The aim here is to find, among 9 crystals that contain silicon, one with a minimum direct gap of 3.60 eV to within 0.07 eV. Each candidate is calculated in turn using LDA in GPAW 26.7.0. We used crystal structures relaxed earlier with r2SCAN. The mean atomic mass is already known for each candidate and is listed below.

| candidate | mean atomic mass (u) |
|---|---|
| SiGe5 (Imm2) | 65.2 |
| SiGeSn2O8 (I-4) | 38.8 |
| SiGe (zinc blende) | 50.4 |
| CdSiAsP (I2_12_12_1) | 61.6 |
| Hf2SiSnO8 (Pm) | 52.6 |
| TiSiO4 (Pmc2_1) | 23.3 |
| ZrSi3GeSnN8 (R3m) | 34.2 |
| Si4SnC5 (P3m1) | 29.1 |
| Si2GeSnO8 (P3m1) | 31.3 |

For crystals that contain silicon, a higher mean atomic mass has mostly gone along with a smaller minimum direct gap in earlier results. That trend guides which candidate to try. Starting with CdSiAsP, the calculation gives 1.04 eV. Too low, so a lower mean atomic mass is called for. The next choice is TiSiO4, at 23.3 u, and it yields 3.56 eV. It therefore matches the target of 3.60 eV, and the search is complete.